This memo tracks a search over 12 crystals of space group P4mm that contain silicon. Target minimum optical phonon frequency: 153.98 cm⁻¹, within 5.00 cm⁻¹. Runs use PBEsol in GPAW, one crystal at a time. The candidates and their mean nearest-neighbour distance, as found in earlier calculations, are as follows.

\begin{tabular}{lr}
\hline
candidate & mean nearest-neighbour distance (Å) \\
\hline
Pt2SiGe & 2.4819 \\
NaSr2SiI & 3.0182 \\
VWSi3Ge & 2.5485 \\
NiPdSi2 & 2.3636 \\
NaSr2SiCl & 2.9567 \\
NbWSi3Ge & 2.6373 \\
NaSr2SiBr & 2.9704 \\
WMoSi2Ge2 & 2.6231 \\
CaIn2Si2 & 2.7743 \\
TaWSi2Ge2 & 2.6629 \\
TiWSi2Ge2 & 2.6607 \\
BaIn2Si2 & 2.8489 \\
\hline
\end{tabular}

Guide for the choice: among crystals of space group P4mm that contain silicon, a larger mean nearest-neighbour distance has mostly come with a lower minimum optical phonon frequency in earlier results. Run 1 is NaSr2SiBr. The minimum optical phonon frequency comes out at 37.30 cm⁻¹. Below target. Next candidate: Pt2SiGe, whose mean nearest-neighbour distance is smaller at 2.4819 Å. Result: 83.74 cm⁻¹. The value falls short. A crystal with a smaller mean nearest-neighbour distance should help. NiPdSi2, at 2.3636 Å, gives 152.17 cm⁻¹. The target was 153.98 cm⁻¹. This crystal meets it, so the search stops.